## Selection from point defects in crystals that contain selenium by change in volume per atom

Here the question is which of 12 point defects in crystals that contain selenium reaches a change in volume per atom of 2.005 % within 0.100 %, answered by calculating one candidate at a time with PET-OMat-S+D3(BJ) in UPET 0.3.1.

The distance to the site's neighbours of each candidate, known from earlier calculations, is listed in the following table.

```
candidate    crystal structure                                                              defect  mean distance to neighbours (Å)
InSe                  P6_3/mmc                                           S-doped, cell of 32 atoms                             2.56
CrWSe2S2                  P3m1  Sb-doped, −2% biaxial strain in the (0001) plane, cell of 24 atoms                             2.65
WMo2Se3S3                   Cm                                          Sb-doped, cell of 27 atoms                             2.75
Mo2SeS3                   Pmm2                                          Te-doped, cell of 24 atoms                             2.70
TiSn3Se5S3                P3m1                                          Sb-doped, cell of 36 atoms                             2.69
W2Mo2SeS7                   Cm                                          Sb-doped, cell of 24 atoms                             2.76
MoTeSe                   P-6m2                                          Br-doped, cell of 24 atoms                             2.61
Ga3InTe2Se2               P3m1                                          As-doped, cell of 32 atoms                             2.49
Zn3Te2Se                    Cm                                                            5.56% Ga                             2.62
WMoSeS3                   P3m1                                          Re-doped, cell of 24 atoms                             2.39
CdSe               zinc blende                                          Ag-doped, cell of 32 atoms                             2.61
Ga4Se3S                   P3m1                                          Sb-doped, cell of 32 atoms                             2.60
```

For point defects in crystals that contain selenium, earlier results indicate that the change in volume per atom is mostly larger where the distance to the site's neighbours is larger. This relation was used to choose candidates.

The search opens with Te-doped Mo2SeS3, whose change in volume per atom comes out at 1.857 %.

Below target. Next is Sb-doped WMo2Se3S3, chosen for its larger distance to the site's neighbours (2.75 Å), with the result 0.573 %.

This step, to Sb-doped WMo2Se3S3, took the result away from the target despite the rule of thumb, and the distance to the site's neighbours is therefore not all that matters. Since the value is below the target, the next choice is Sb-doped W2Mo2SeS7, whose distance to the site's neighbours is larger at 2.76 Å. The result is 1.938 %.

This matches 2.005 % within the tolerance, and the search ends with this crystal.